Looking among crystals that contain hafnium for a set mean nearest-neighbour distance

Aim: among 12 crystals that contain hafnium, find one with a mean nearest-neighbour distance of 2.2346 Å, within 0.0300 Å. Candidates are calculated one by one with PBEsol in CP2K. The mean atomic mass of each candidate is already known and is listed below.

```
candidate           mean atomic mass (u)
ZrHfTiSiO8 (I-4)                    39.5
Hf2SiPbO8 (P2)                      60.0
HfSiSnC (P3m1)                      84.3
HfVS4 (Pc)                          59.6
Ba2SrHf3O9 (P-3m1)                  69.4
BaSrHf2O6 (Imm2)                    67.8
Hf3Rh3Si2Ge (P-6)                  108.1
HfTiO4 (Pmn2_1)                     48.4
ZrHfAl4C5 (R3m)                     39.8
HfNbW2Mo4 (P4/mmm)                 127.9
ZrHf2N2 (R3m)                       95.2
HfC (P6_3mc)                        95.3
```

For crystals that contain hafnium, earlier results link a higher mean atomic mass with a larger mean nearest-neighbour distance in most cases. That trend steers the choice of candidate.

HfTiO4 is calculated first and gives 1.8804 Å.

Too low. The next candidate should have a higher mean atomic mass, so HfSiSnC (84.3 u) is tried. It gives 2.2786 Å.

Above the target, so the search moves to a lower mean atomic mass. BaSrHf2O6, with 67.8 u, gives 2.1898 Å.

Linear estimate from the last two results: a mean atomic mass of about 76.1 u. The closest remaining candidate is Ba2SrHf3O9, at 69.4 u. It gives 2.2353 Å.

This is the crystal in question, and the search ends.